The aim is to find the biaxial strain in the (001) plane at which the density of FeNi5Pt2 (P4/mmm) reaches 12.51 g/cm³, within 0.02 g/cm³. Calculations with PET-OMat-S in UPET 0.3.1 are used to answer this. Runs can be carried out at -1.5, -0.75, 0, +0.75 and +1.5 %, and at no other settings.

The search begins at 0 %, where the result is 12.60 g/cm³. As the result is too high and stretching a crystal usually lowers its density, the search moves to +1.5 %. That run gives 12.42 g/cm³.

From a straight line through the latest two points, the target is expected at about +0.75 %. The next run therefore uses +0.75 %, the closest available setting, and yields 12.50 g/cm³. In total three runs were needed, as this result falls within the tolerance.